Finding the biaxial strain in the (110) plane that gives GePb (zinc blende) a set mean nearest-neighbour distance

At which biaxial strain in the (110) plane does the mean nearest-neighbour distance of GePb (zinc blende) come to 2.7903 Å, within 0.0009 Å? We find out with PBE in GPAW. Only a fixed set of settings is available: 0, +0.75, +1.5 and +2.25 %.

At +2.25 % the calculation gives 2.8017 Å.

Here stretching a crystal usually moves its atoms apart. Our result is too high, so +0.75 % is the sensible next step. It yields 2.7898 Å.

The result is within the tolerance, so no further run is needed.

An interpolation gives about +0.813 % for exactly 2.7903 Å.